The task is to find, among 11 point defects in crystals that contain sulfur, one with a change in volume per atom of -1.50 % ± 0.10 %. The candidates are calculated one after another with PBE+D3(BJ) in VASP. The table below gives the distance to the site's neighbours of every candidate, taken from earlier calculations.

\begin{tabular}{lrrr}
\hline
candidate & crystal structure & defect & mean distance to neighbours (Å) \\
\hline
MoS2 & P6\_3/mmc & Cl-doped, +1.5\% biaxial strain in the (0001) plane, cell of 24 atoms & 2.521 \\
Sn2TeSeS2 & P3m1 & Sb-doped, cell of 24 atoms & 2.862 \\
Mo4TeSe3S4 & P3m1 & In-doped, cell of 36 atoms & 2.839 \\
NbWSe2S2 & Pmm2 & 25\% Cl & 2.480 \\
Sn3Se2S4 & P-3m1 & 25\% I & 3.091 \\
TaMo3S8 & Imm2 & 6.25\% Sb & 2.761 \\
ZrHfS4 & P-3m1 & As-doped, +1.5\% biaxial strain in the (0001) plane, cell of 24 atoms & 2.688 \\
VMoS4 & P-6m2 & In-doped, cell of 24 atoms & 2.546 \\
CuH2SO5 & P-1 & 5\% N & 1.576 \\
Ga2SeS & P3m1 & Sb-doped, cell of 48 atoms & 2.589 \\
W2SeS3 & Pmn2\_1 & I-doped, cell of 24 atoms & 2.778 \\
\hline
\end{tabular}

For point defects in crystals that contain sulfur, earlier results indicate that a larger distance to the site's neighbours mostly goes with a larger change in volume per atom. The search uses this relation.

1. We start with In-doped Mo4TeSe3S4, which gives 1.70 %.
2. Since the value exceeds the target, we turn to a crystal with a smaller distance to the site's neighbours, NbWSe2S2 with 25% Cl (2.480 Å). Its result is -1.50 %.

Its result lies within the tolerance, so this is the crystal that was looked for.